Finding the biaxial strain in the (010) plane that gives Zn2SiGeP4 (Pc) the wanted band gap

The question is at which biaxial strain in the (010) plane the band gap of Zn2SiGeP4 (Pc) reaches 1.161 eV, within 0.010 eV. I answered it with r2SCAN calculations in VASP. For reference, the setup only allows runs at 0, +1.2, +2.4 and +3.6 %.

Starting at +1.2 %, the result is 1.286 eV. The value is above the target, but a single run doesn't show the direction. A second run at 0 % gives 1.329 eV. Wrong direction. Going to the other side, at +2.4 %, gives 1.164 eV. That sits within the tolerance of the target, so no further runs are needed. Total: three runs.